## Finding a wanted electron affinity among films that contain indium

Question: which of 15 films that contain indium has an electron affinity of 4.20 eV, within 0.04 eV? The electron affinity is calculated with PBE+D4 in VASP 6.6.1, one candidate at a time. All crystal structures had been relaxed with another method, PBEsol, before these runs.

Each candidate's band gap, taken from earlier calculations:

\begin{tabular}{lrrr}
\hline
candidate & crystal structure & film & band gap (eV) \\
\hline
In2PN(110) & – & 8 Å, N at the surface & 0.213 \\
In3Sb2As(010) & Imm2 & 20.3 Å & 0.177 \\
In2O3(110) & C2/m & 12.7 Å & 0.987 \\
InS(001) & Pnnm & 7.9 Å & 1.314 \\
In2AsP(11-20) & R3m & 6.3 Å & 0.485 \\
GaInO3(0001) & R-3 & 4.7 Å & 1.361 \\
GaInAsP(11-20) & P3m1 & 4.1 Å & 1.744 \\
In2SbP(110) & – & 8 Å, Sb at the surface & 0.505 \\
GaIn2SbAs2(11-20) & P3m1 & 4.3 Å & 1.370 \\
InAs(110) & – & 9 Å, As at the surface & 0.869 \\
Ga5In2N7(110) & – & 11 Å, In at the surface & 0.233 \\
In2SbAs(110) & – & 9 Å, Sb at the surface & 0.643 \\
InP(110) & – & 8 Å, P at the surface & 1.326 \\
InN(11-20) & wurtzite & 5.3 Å & 0.430 \\
In2AsN(110) & – & 9 Å, N at the surface & 0.164 \\
\hline
\end{tabular}

Among films that contain indium, those whose band gap is larger have mostly shown a smaller electron affinity in earlier results. The search uses this as a guide.

1. The search starts with InN(11-20), which gives 4.78 eV.
2. This is too high. The next candidate should have a larger band gap. InS(001), at 1.314 eV, gives 4.21 eV.

InS(001) gives 4.21 eV and meets the target, after two runs.